# Finding the right share of Cl replaced by Br for a chosen mean nearest-neighbour distance in CsCl (CsCl type)

The goal is a mean nearest-neighbour distance of 3.65 Å for CsCl (CsCl type), give or take 0.01 Å. The question is what share of Cl replaced by Br gets there. We use PBEsol calculations in VASP 6.6.1 to find out. Runs were possible at a fixed set of settings only. These were 0, 25, 50, 75 and 100 %.

A first calculation at 25 % gives 3.57 Å. That is too low. One run does not show which way to go, so we try 50 %. It gives 3.61 Å. Draw a straight line through the last two points. It reaches the target near 75 %. At 75 %, the nearest option, the result is 3.64 Å. This is close enough to the target of 3.65 Å. The search stops after three runs.

Below is a list of every run, from first to last.

| share replaced (%) | mean nearest-neighbour distance (Å) |
|---|---|
| 25 | 3.57 |
| 50 | 3.61 |
| 75 | 3.64 |